For TaGa (Cmmm) I look for the strain along [010] under uniaxial stress at which the density comes to 13.13 g/cm³, within 0.01 g/cm³, using LDA calculations in GPAW 26.7.0. For this question I work with the settings -3, -1.5, 0, +1.5 and +3 % only, because those are the ones at which a run can be done.

To start, I take 0 % and get 13.16 g/cm³. Since the value is too high and stretching a crystal usually lowers its density, I shift to +1.5 %. The result there is 13.09 g/cm³. The search stops here without success. The results for 0 % and +1.5 % enclose 13.13 g/cm³, but both fall outside the tolerance. Of the two, 0 % comes closest with 13.16 g/cm³. A linear estimate between them gives about +0.6 %.